At what biaxial strain in the (001) plane does the volume per atom of C (diamond) reach 5.39 Å³, within 0.02 Å³? We answer this with LDA calculations in SIESTA 5.4.2. Runs are limited to -2, -1, 0, +1 and +2 %, and no intermediate settings are available.

A first calculation is made at 0 % and gives 5.57 Å³.
So far the value is too high. It is known that stretching a crystal usually gives it more volume. The search therefore moves to -2 %, which gives 5.38 Å³.
With this, the target of 5.39 Å³ is met within the tolerance, and the search stops here.
The interpolated setting for exactly 5.39 Å³ is about -1.89 %.